We seek the biaxial strain in the (001) plane at which the minimum direct gap of WMoO6 (Fm-3m) comes to 0.490 eV, within 0.010 eV. Each run is a calculation with r2SCAN in VASP 6.6.1. The settings open to calculation are -2.4, -1.2, 0, +1.2 and +2.4 %.

The first run, at +2.4 %, gives 0.375 eV.

The opening run sat at one end of the range of settings. Its value is too low. This leaves only the settings on one side. The search continues with 0 %, which yields 0.494 eV.

With this result the target is met within the tolerance. In total the search took two runs.

An interpolation between the runs places the exact value of 0.490 eV near +0.08 %.